A search over crystals that contain cadmium for a target band gap on the k-point mesh

The goal is a band gap on the k-point mesh of 1.26 eV, within 0.09 eV. The candidates are 13 crystals that contain cadmium. We compute them one by one using PBE+U in VASP 6.6.1. A gap below 0.1 eV counts as zero. The table below lists the formation energy for each candidate. These values come from earlier calculations.

| candidate | formation energy (eV/atom) |
|---|---|
| V2CdB2O7 (R-3c) | −2.426 |
| BaCr6Cd2O12 (P-6) | −2.210 |
| Ta2CdCoO7 (Ima2) | −2.587 |
| Sr2CdNi3O6 (Fmmm) | −1.674 |
| CdCo2B2O7 (R3c) | −1.890 |
| V4CdO8 (C2/m) | −2.271 |
| Cd2FeNi3O8 (R-3m) | −1.222 |
| CaCr4CdO8 (Pmmn) | −2.389 |
| LaCr3CdO7 (Cmm2) | −2.172 |
| Cd2CoWO6 (P2_1/c) | −1.713 |
| EuCdNi2Cu3 (Pnma) | −0.102 |
| VTlCdF7 (Cmcm) | −2.681 |
| EuCdAu (Pnma) | −0.619 |

Earlier results give us a hint for crystals that contain cadmium. Those with a higher formation energy mostly have a smaller band gap on the k-point mesh. We let this guide the choice.

Take Cd2CoWO6 first. It gives 1.85 eV. Above target. We go to Cd2FeNi3O8, with its higher formation energy of −1.222 eV/atom, and get 0.00 eV. A linear estimate from the last two points says the formation energy should be about −1.556 eV/atom. The closest remaining candidate is Sr2CdNi3O6, with −1.674 eV/atom. Its result is 1.54 eV. Let me write down the range: −1.674 eV/atom to −1.222 eV/atom. That is where the formation energy of the crystal we want should fall, given the rule and the results so far. Next to it go the untried candidates. None of them fits inside the range. The search closes after three runs, with Sr2CdNi3O6 nearest at 1.54 eV.